Reaching a target mean nearest-neighbour distance in TaAs (I4_1md) by adjusting the share of As replaced by P

The question here is at which share of As replaced by P the mean nearest-neighbour distance of TaAs (I4_1md) reaches 2.5581 Å, within 0.0040 Å. We answer it with PET-OMat-S calculations in UPET. The available settings are limited to 0, 25, 50, 75 and 100 %.

At 25 %, the first calculation yields 2.5832 Å. Too high so far. To see which way the value moves, we make a second run at 75 %, which gives 2.5404 Å. From a straight line through the previous two runs, the estimate is about 54 %. The next run is at 50 %, as near to it as we can get, giving 2.5595 Å. This lies within the tolerance around the target of 2.5581 Å, and the search stops after three runs.